**Electron affinity of AlN (wurtzite) as a function of thickness of a film with (11-20) faces**

At which thickness of a film with (11-20) faces does the electron affinity of AlN (wurtzite) reach 2.79 eV, within 0.03 eV? PBE calculations in SIESTA 5.4.2 are used to find out. Before these calculations, the structures were relaxed with PBEsol. Runs are restricted to 4.7, 6.2, 7.8 and 9.4 Å, with no intermediate settings possible.

A first calculation at 4.7 Å returns 3.23 eV.

Too high a value from the first run, made at the outermost setting, leaves one side to search. Running 7.8 Å next yields 2.79 eV. That matches the target of 2.79 eV within the tolerance, and the search stops here.